Finding the biaxial strain in the (0001) plane at which FeRuBi2O6 (R3) has the desired mean nearest-neighbour distance

Calculations with PBEsol, run in VASP, are used to find the biaxial strain in the (0001) plane that gives FeRuBi2O6 (R3) a mean nearest-neighbour distance of 2.052 Å within 0.001 Å. Runs may be made at -3.6, -2.4, -1.2 and 0 %. No other settings are possible.

A first run is made at 0 %. It gives 2.069 Å. As stretching a crystal usually moves its atoms apart, and the present result is too high, the setting -1.2 % lies on the appropriate side. Its run gives 2.060 Å. A linear estimate through the two latest runs gives about -2.3 %. The run at the nearest setting, -2.4 %, yields 2.052 Å. Since this is within the tolerance, the search is closed, having taken three runs in total.